# A crystal with a set maximum zone-centre phonon frequency without LO shift, chosen from crystals that contain potassium

This section searches 11 crystals that contain potassium for one whose maximum zone-centre phonon frequency without LO shift is 319.1 cm⁻¹, within 20.0 cm⁻¹. Each candidate is calculated in turn with PET-OMAD-S in UPET. The table below gives the known mean atomic mass of each candidate.

```
candidate,structure,mean atomic mass (u)
KLaTi2O6,Amm2,37
KLaSn2Te6,P4/mmm,118
K2W3O9,P-3m1,55
K2AuSb,Cmcm,99
K2AgP,Cmcm,54
KSn2AsBr2,P-6m2,85
KIn6Ag4,P-6m2,105
K5NaSe3,P-62m,51
K4HgP2,R-3m,60
K5PS4Cl2,Amm2,35
KNbSe2,P6_3/mmc,72
```

Since earlier results for crystals that contain potassium show that those with a higher mean atomic mass mostly have a lower maximum zone-centre phonon frequency without LO shift, the mean atomic mass of each candidate offered a guide to where its maximum zone-centre phonon frequency without LO shift would lie. The first result is that of KIn6Ag4: 149.8 cm⁻¹. With the value too low, a candidate with a lower mean atomic mass follows. KNbSe2, whose mean atomic mass is 72 u, gives 300.4 cm⁻¹. The search ends here, as this crystal is the one that was looked for.